Reaching a target density in YInN2 (P4/mmm) by adjusting the biaxial strain in the (001) plane

We seek the biaxial strain in the (001) plane at which YInN2 (P4/mmm) has a density of 7.05 g/cm³, to within 0.02 g/cm³. The answer comes from PBE calculations run in Quantum ESPRESSO. Runs can be carried out at -2, -1, 0, +1 and +2 %, and at no other setting.

The initial run is made at 0 % and gives 6.86 g/cm³.

The value so far is too low. It is known that stretching a crystal usually lowers its density. The next run therefore uses -2 %, which gives 7.04 g/cm³.

This meets the target of 7.05 g/cm³ within the tolerance. Two runs were needed in total.